Ta5NbN3 (Cm): setting the formation energy by adjusting the share of N replaced by C

You wanted to know what share of N replaced by C brings the formation energy of Ta5NbN3 (Cm) to -0.6032 eV/atom, give or take 0.0200 eV/atom. I ran PBE calculations in SIESTA 5.4.2 to find out. The set-up only allows runs at 0, 33.3, 66.7 and 100 %, so I can't check any intermediate values.

Starting at 66.7 %, I obtained -0.7734 eV/atom. Since the result is below the target and one run says nothing about the direction, I ran a second calculation at 33.3 %, which came to -0.9311 eV/atom.

The value moved away from the target, so I went back the other way to 100 % and got -0.6117 eV/atom. That falls within the tolerance, so no further runs were needed.